Selecting from sheets that contain titanium by target work function

Calculations with PBE in VASP are run on one candidate at a time to find which of 11 sheets that contain titanium has a work function of 4.95 eV, within 0.04 eV.

For each candidate, the mean nearest-neighbour distance from earlier calculations is as follows.

| candidate | mean nearest-neighbour distance (Å) |
|---|---|
| ZrTiVS6 | 2.4211 |
| TiNbS4 | 2.4643 |
| ZrTiTe2Se2 | 2.6835 |
| HfTiTe2Se2 | 2.6692 |
| ZrTiTaS6 | 2.4737 |
| TiW2SnSe4S4 | 2.4872 |
| TiTa4S10 | 2.4608 |
| Hf2TiTe3Se3 | 2.6966 |
| ZrTiV2S8 | 2.4028 |
| ZrTiMoS6 | 2.4575 |
| TiMoSe2S2 | 2.4652 |

Earlier results for sheets that contain titanium show that those with a larger mean nearest-neighbour distance mostly have a smaller work function, which guides the choice.

The first candidate is TiW2SnSe4S4, with a work function of 5.59 eV.

The last result is too high, so a crystal with a larger mean nearest-neighbour distance comes next: HfTiTe2Se2, at 2.6692 Å. It gives 4.98 eV.

Close enough to 4.95 eV, so this crystal is the one looked for.